**Screening crystals of space group Pmn2_1 by isotopically pure lattice thermal conductivity at 300 K**

Which of 10 crystals of space group Pmn2_1 has an isotopically pure lattice thermal conductivity at 300 K of 82.8 W/(m K), to within 2.0 W/(m K)? The isotopically pure lattice thermal conductivity at 300 K is calculated with PBEsol in VASP, one candidate at a time. Known in advance for every candidate is its mean atomic mass, given here.

\begin{tabular}{lr}
\hline
candidate & mean atomic mass (u) \\
\hline
AlInP2 & 50.9 \\
ZnCdTe2 & 108.2 \\
InAlSb2 & 96.3 \\
InAlN2 & 42.5 \\
Ga2SbAs & 84.0 \\
Al2PN & 24.7 \\
ZnBeSe2 & 58.1 \\
ZnHgSe2 & 106.0 \\
B2PN & 16.7 \\
ZnCdSe2 & 83.9 \\
\hline
\end{tabular}

Earlier results for crystals of space group Pmn2_1 show that those with a higher mean atomic mass mostly have a lower isotopically pure lattice thermal conductivity at 300 K. This guides the choice here, though the rule is drawn from crystals of space group Pmn2_1 only. The search starts with AlInP2, whose isotopically pure lattice thermal conductivity at 300 K comes out at 26.3 W/(m K). The result falls short. Choosing a lower mean atomic mass leads to B2PN (16.7 u), which gives 82.4 W/(m K). This is the crystal that was looked for, so the search ends here.